Task: find the biaxial strain in the (0001) plane at which Si7Ge4SnC4 (P3m1) has a strain normal to the plane of 0.5 % (tolerance 0.1 %). Method: PBEsol, in VASP. Runs can be made only at -1.6, -0.8, +0.8 and +1.6 %.

Starting at +1.6 %: −0.6 %. The value is too low. Given that a crystal that is stretched in a plane usually gets thinner across it, the appropriate next setting is −0.8 %. The run with −0.8 % gives 0.5 %. This is within the tolerance, and the search ends.